At which pressure does the volume per atom of Au2SiP2 (Cmcm) come to 19.416 Å³, to within 0.040 Å³? This question is addressed through r2SCAN calculations carried out in the unnamed code. Runs are possible at 0, 1.5, 3 and 4.5 GPa and at no other settings.

The initial run was made at 0 GPa and produced 19.721 Å³. The value obtained so far is too high. Since pressure lowers the volume per atom, the next run was made at 3 GPa, which gives 19.123 Å³.

A linear estimate from the last two results places the target at about 1.5 GPa. The run was made at 1.5 GPa, the closest setting available, and yielded 19.407 Å³. The search is therefore complete, having required three runs in total.